Task: find the share of Li replaced by Na at which Li8HfO6 (R-3) has a band gap of 2.66 eV, within 0.10 eV. The runs use PBEsol in VASP. The available settings are 0, 12.5, 62.5, 75 and 100 %, and no others.

First run: 12.5 %. Result: 4.76 eV.

The result is too high. To find which way to go, the next run is at 0 %. It gives 5.42 eV.

Draw a straight line through the last two results. It meets the target near 52 %. So the next run is at 62.5 %, which gives 3.12 eV.

A straight line through the last two runs reaches the target at about 75 %. The nearest available setting is 75 %. It gives 2.92 eV.

A linear estimate from the last two runs gives about 91 %. The closest setting we can use is 100 %. The result is 2.59 eV.

This meets the target 2.66 eV. No further runs are needed.